Calculations with PBEsol in VASP 6.6.1 are used to find the biaxial strain in the (110) plane that brings the density of ZrC (rock salt) to 6.50 g/cm³, within 0.01 g/cm³. Calculations are available only at the following settings: 0, +0.8, +1.6 and +2.4 %.

The search begins at 0 %, with a result of 6.73 g/cm³. The result is too high, and because stretching a crystal usually lowers its density, the next setting is +1.6 %. It yields 6.57 g/cm³. Drawing a straight line through the last two results puts the target near +2.30 %. At +2.4 %, the nearest setting, the value is 6.49 g/cm³. The result meets the target of 6.50 g/cm³ within the tolerance, so no further run is needed. The search took three runs.

The runs described above are listed below in the order in which they were made.

| strain (%) | density (g/cm³) |
|---|---|
| 0 | 6.73 |
| 1.6 | 6.57 |
| 2.4 | 6.49 |